Using VASP 6.6.1 with LDA, a series of runs for RbKRe4As4 (C2/m) was made to locate the biaxial strain in the (010) plane that gives a mean nearest-neighbour distance of 2.664 Å to within 0.001 Å. At 0, +0.5, +1 and +1.5 %, and at no other setting, runs could be performed.

The search begins at 0 %, where the result is 2.653 Å. The value obtained so far is too low. Since stretching a crystal usually moves its atoms apart, the next run uses +0.5 %, which gives 2.658 Å.

A linear estimate from the last two points puts the target near +1.10 %, so the next run is at +1 %, the closest available setting. It yields 2.664 Å. This lies within the tolerance, so the search ends here.

For reference, the runs discussed above are summarized below in chronological order.

| strain (%) | mean nearest-neighbour distance (Å) |
|---|---|
| 0 | 2.653 |
| 0.5 | 2.658 |
| 1 | 2.664 |